**Search for a target shear modulus among crystals that contain oxygen**

We search 11 crystals that contain oxygen for a shear modulus of 19.1 GPa, within 2.0 GPa, calculating one candidate at a time with SevenNet-l3i5 in SevenNet.

For each candidate, the formation energy from earlier calculations is given in the table.

| candidate | formation energy (eV/atom) |
|---|---|
| LuTaO4 (Pnc2) | -3.264 |
| Li4ZrS3O (Cmc2_1) | -1.602 |
| Rb3K3Au2O2 (P-4m2) | -0.741 |
| Zr2HfSiO8 (P2/m) | -3.077 |
| LiHfTiBiO6 (R3) | -2.556 |
| NaYSn2O6 (P4/mmm) | -1.983 |
| PbGeO3 (R3c) | -1.307 |
| Sr2ZrPbO6 (P4/mmm) | -2.404 |
| TaAsO (C2/m) | -1.164 |
| Mg2Sc3AlO8 (R-3m) | -3.166 |
| NbRu3O8 (Cmmm) | -1.381 |

Since earlier results for crystals that contain oxygen mostly pair a higher formation energy with a lower shear modulus, the candidates are chosen accordingly.

The first candidate is LuTaO4, with a shear modulus of 49.8 GPa.

The result exceeds the target. The next candidate therefore has a higher formation energy: Sr2ZrPbO6 (-2.404 eV/atom), which gives 68.2 GPa.

Against the rule of thumb, the value for Sr2ZrPbO6 departs from the target. The formation energy is therefore only a partial guide, and the search continues. Being above the target, this calls for a higher formation energy. TaAsO, at -1.164 eV/atom, gives 19.8 GPa.

This crystal satisfies the tolerance and is the one looked for, and the search concludes after three runs.